The question here is which share of P replaced by Sb gives Na3P (I4/mmm) a lattice parameter c of 7.08 Å, within 0.03 Å. It is answered by a series of PBEsol calculations in Quantum ESPRESSO. Calculations are available only at the settings 0, 33.3, 66.7 and 100 %.

At 66.7 %, the first calculation yields 7.29 Å. The first result exceeds the target. To learn which way the value changes, a second run is made at 0 %, and it yields 6.92 Å. A straight line fitted to the previous two runs crosses the target at about 29 %. The next calculation uses the closest available setting, 33.3 %, and yields 7.10 Å. That result is within the tolerance, and the search is complete after three runs.